## Pressure as a control parameter for the lattice parameter a of Hf3Nb3C4 (P3m1)

We want to find the pressure at which Hf3Nb3C4 (P3m1) has a lattice parameter a of 3.1409 Å, to within 0.0040 Å. The calculations are done with PBEsol in Quantum ESPRESSO 7.5. Each run must use one of the settings 0, 4, 8, 12 and 16 GPa. Other settings are not available.

The first run, at 16 GPa, gives 3.1061 Å.

Known from physics: pressure usually shortens the lattice parameters. With the current value too low, the search moves to 8 GPa and obtains 3.1427 Å. That is close enough to the target, and no further run is needed.